This memo records a search for the share of Sc replaced by Y at which ScN (rock salt) has a lattice parameter a of 4.852 Å, within 0.020 Å, using PBEsol in SIESTA 5.4.2. Runs are available only at the following settings: 0, 25, 50, 75 and 100 %.

Starting at 50 %, the calculation gives 4.688 Å.

The result is below the target. A second run at 100 % is needed to see which way to go, and it gives 4.862 Å. The target of 4.852 Å is met within tolerance, and the search stops here.